Finding the biaxial strain in the (001) plane at which NaF (rock salt) reaches a target minimum direct gap

At which biaxial strain in the (001) plane does the minimum direct gap of NaF (rock salt) reach 12.606 eV, within 0.020 eV? Runs with GLLB-SC in GPAW 26.7.0 answer this. The crystal structures were relaxed beforehand with r2SCAN. The available settings are -2, -1, 0, +1 and +2 %. No other setting can be run.

A first run at +2 % yields 12.338 eV. The first run used the setting at one end of the range, and its result was too low. Only settings on one side remain, so the next run used 0 %, which gave 12.524 eV. The last two runs, joined by a straight line, point to about −0.9 %. At −1 %, the nearest available setting, the result is 12.613 eV. This is within the tolerance. The search is complete after three runs.